Which of the crystals that contain arsenic has the wanted band gap?

Among 10 crystals that contain arsenic, the one with a band gap of 0.321 eV is to be found, to within 0.070 eV. The candidates are calculated one at a time in GPAW 26.7.0 with PBEsol. Before these calculations, the crystal structures had been relaxed with PBE.

The table below gives the known mean atomic mass of all candidates.

```
candidate,structure,mean atomic mass (u)
BaMg2As2,P-3m1,67
AlInAsP,P-4m2,62
Au2SbAsO8,C2,60
In6SbAs4P,P3m1,95
BaCu2As2,I4/mmm,83
AlGaIn2Sb2As2,Pm,90
Al2Ga2SbAs2P,Amm2,62
PbAs2O6,P-31m,50
AgAs2,I4/mmm,86
CsLaAl2As2,Pm,79
```

From earlier results it is known that, for crystals that contain arsenic, the band gap is mostly smaller when the mean atomic mass is higher. This rule, which is limited to crystals that contain arsenic, is followed here.

First, PbAs2O6 is calculated, and a value of 2.029 eV is found. The result lies above the target. For this reason BaCu2As2 is taken next, as its mean atomic mass is higher (83 u). A value of 0.000 eV is obtained. The next candidate is chosen with a straight line through the last two results, which meets the target at a mean atomic mass of about 78 u. This is closest to CsLaAl2As2 (79 u), which gives 0.281 eV. With this crystal the target is reached, so no further candidates need to be calculated.